In this example we had 8 films with (11-20) faces that contain sulfur and wanted to find one with a minimum direct gap of 1.835 eV, within 0.030 eV. We calculated the minimum direct gap with AM05 in SIESTA 5.4.2, one candidate at a time.

Before starting, we collected the mean nearest-neighbour distance of every candidate from earlier calculations, as shown in the following table.

| candidate | crystal structure | film | mean nearest-neighbour distance (Å) |
|---|---|---|---|
| Zn3Cd2S5(11-20) | R3m | 3.9 Å | 2.3118 |
| Cd3Hg3Te2S4(11-20) | – | 7 Å, S at the surface | 2.6367 |
| ZnCd2SeS2(11-20) | P3m1 | 4.1 Å | 2.3928 |
| KYS2(11-20) | R-3m | 6.1 Å | 2.7634 |
| Hg2TeS(11-20) | R3m | 4.4 Å | 2.5617 |
| ZnHgS2(11-20) | R3m | 5.9 Å | 2.3536 |
| Cd2SeS(11-20) | R3m | 8.4 Å | 2.5309 |
| NaBiSeS(11-20) | R3m | 8.2 Å | 2.6879 |

Our choice was guided by earlier results for films with (11-20) faces that contain sulfur. In those, a larger mean nearest-neighbour distance had mostly come with a smaller minimum direct gap.

1. We started with KYS2(11-20). Its minimum direct gap was 1.702 eV.
2. This was too low, so next we chose a crystal with a smaller mean nearest-neighbour distance: NaBiSeS(11-20), whose mean nearest-neighbour distance is 2.6879 Å. It gave 1.839 eV.

This was the crystal we had been looking for, so the search stopped here.